The aim is to find the thickness of a hydrogen-capped film with (11-20) faces at which the electron affinity of SiGe3 (P3m1) comes to 3.178 eV, within 0.020 eV. Calculations with HSE06 in VASP 6.6.1 are used for this. Structural relaxation had been carried out earlier with PBE, not with the method of these calculations. Only the settings 6, 8, 10 and 12 Å are available for runs.

The first run, at 6 Å, gives 2.854 eV. Since the first run was made at an extreme setting and returned a value that was too low, the search can continue in one direction only. The next run used 10 Å and gave 3.185 eV. This agrees with the target of 3.178 eV within the tolerance. The search stops.